# Search for a target Grüneisen parameter among crystals that contain niobium

Question: which of the 11 crystals that contain niobium has a Grüneisen parameter of 2.2, within 0.1? I calculate the Grüneisen parameter with PBEsol in VASP 6.6.1, one candidate at a time.

From earlier calculations I already have the bulk modulus of each candidate:

```
candidate            bulk modulus (GPa)
NbAlIr2 (P4/mmm)                 269.02
NbGaNi2 (Heusler)                205.06
Nb4Fe4SbAs3 (P-43m)              200.73
LaYNb2O8 (C2)                    142.52
NbCo2Ir (P4/mmm)                 288.58
Nb2AsP3 (Cm)                     158.38
Nb2MoB6 (R-3m)                   304.58
NbZn3 (Cu3Au type)               140.23
LiNbS2 (P6_3/mmc)                 88.28
NbCo2Rh (P4/mmm)                 267.80
NbAs (I4_1md)                    177.92
```

I go by a trend from earlier results for crystals that contain niobium: the ones with a higher bulk modulus mostly also have a larger Grüneisen parameter.

1. The first crystal I calculate is Nb2MoB6, with a Grüneisen parameter of 2.4.
2. Above target, so I go to NbAlIr2, with a lower bulk modulus of 269.02 GPa, and get 2.1.

This crystal meets the target of 2.2, and the search is over.